The pressure at which HfPdWSi (Pmmm) reaches a target mean nearest-neighbour distance

The question was at which pressure the mean nearest-neighbour distance of HfPdWSi (Pmmm) comes to 2.728 Å, within 0.002 Å. We answered it with PBE calculations in the unnamed code. The calculations are limited to 0, 2.5, 5 and 10 GPa.

At 10 GPa, the first calculation gave 2.699 Å. So far the result is too low. It is known that pressure usually brings the atoms closer together. The search therefore moves to 2.5 GPa. There the value is 2.729 Å. This lies within the tolerance of the target value. No further runs are needed.